Target: a volume per atom of 15.779 Å³ ± 0.300 Å³. Candidates: 9 crystals of three elements. Method: MACE-MPA-0, MACE, one candidate per run.

The candidates with their known mean atomic mass are as follows.

```
candidate         mean atomic mass (u)
BaTiS3 (P4mm)                    56.28
MgZn2O3 (I4/mmm)                 33.84
Zr4PtSi3 (Pm)                    80.53
SrMn2O4 (Fddd)                   37.36
Mg4Zn3O7 (R-3m)                  28.95
PtRuW6 (P4/mmm)                 174.90
Zr2TiO6 (P-3m1)                  36.26
AlGaNi2 (P4/mmm)                 53.52
Hf5CN4 (R-3m)                    96.05
```

Earlier work on crystals of three elements shows that a higher mean atomic mass is mostly found together with a larger volume per atom, and this is used to direct the search.

Candidate 1: SrMn2O4. Result: 13.399 Å³. The result falls short of the target. The next candidate therefore has a higher mean atomic mass: AlGaNi2 (53.52 u), which gives 12.202 Å³. Against the rule of thumb, AlGaNi2 lies further from the target than before. The mean atomic mass evidently does not decide the matter alone, and the search goes on. Since the value lies below the target, Hf5CN4 is chosen for its higher mean atomic mass of 96.05 u. Its result is 11.793 Å³. For Hf5CN4 the value moved in the wrong direction. The mean atomic mass is thus not the only factor, and further candidates are calculated. Since the value lies below the target, PtRuW6 is chosen for its higher mean atomic mass of 174.90 u. Its result is 15.639 Å³. This is the crystal that was sought, and the search ends.